The aim is to identify one of 13 crystals that contain oxygen with a maximum zone-centre phonon frequency without LO shift of 890.1 cm⁻¹, accurate to 20.0 cm⁻¹, and PBEsol calculations in Quantum ESPRESSO are carried out candidate by candidate.

Previous calculations have established the mean nearest-neighbour distance for each candidate, and the table that follows gathers these results.

```
candidate    structure  mean nearest-neighbour distance (Å)
ScAl2InO6           R3                                1.924
KNO3               R3m                                1.563
Mg4TiSiO8        F-43m                                1.834
CaCrO4        I4_1/amd                                1.765
Li2MgGeO4         C2/m                                1.963
Sc2O3            P-3m1                                2.092
BeO        zinc blende                                1.647
ScAlGa2O6           R3                                1.922
Li3ClO           Pm-3m                                2.079
LiGePO4            I-4                                1.712
BeWO4            F-43m                                1.641
CdP2O6           P-31m                                1.775
Ba2SnO4         I4/mmm                                2.227
```

For crystals that contain oxygen, earlier results show that the mean nearest-neighbour distance and the maximum zone-centre phonon frequency without LO shift mostly move in opposite directions, with a larger mean nearest-neighbour distance usually coinciding with a lower maximum zone-centre phonon frequency without LO shift, and the search made use of this. Li3ClO is taken as the first candidate and yields 561.4 cm⁻¹. The value lies below the target, which points to a candidate whose mean nearest-neighbour distance is smaller. For CdP2O6, with 1.775 Å, the result is 880.8 cm⁻¹. This value matches the target of 890.1 cm⁻¹ within the tolerance, so this crystal is the one sought.